Calculations with PET-MAD-S 1.6 in UPET 0.3.1 are used to find the biaxial strain in the (110) plane at which the mean nearest-neighbour distance of NaCl (rock salt) equals 2.8018 Å to within 0.0020 Å. No settings other than -1.2, 0, +1.2 and +2.4 % can be run.

At +1.2 %, the first calculation yields 2.8061 Å. Status: the value is too high. It is known that stretching a crystal usually moves its atoms apart. Setting -1.2 % lies on the side this indicates, and its result is 2.7675 Å.

The target is between the runs at -1.2 % and +1.2 %, so 0 % follows and returns 2.8013 Å. The search ends here, since the result is close enough to the target. Total: three runs. An interpolation between the runs places exactly 2.8018 Å at about +0.13 %.